# Adjustment of thickness of a film with (11-20) faces to meet a mean nearest-neighbour distance specification for GaAlN2 (P3m1)

To find the thickness of a film with (11-20) faces that brings the mean nearest-neighbour distance of GaAlN2 (P3m1) to 1.8603 Å (within 0.0010 Å), a series of PBEsol calculations was run in VASP. Only the following settings can be checked: 4.7, 6.3, 7.9 and 9.4 Å.

Run 1 was made at 9.4 Å and gave 1.8645 Å.

Too high at the extreme setting means every candidate left lies on one side of it. The next run uses 6.3 Å and returns 1.8431 Å.

Between 6.3 Å and 9.4 Å the target is crossed. A run at 7.9 Å gives 1.8607 Å.

The result meets the target (1.8603 Å) within tolerance. Search complete.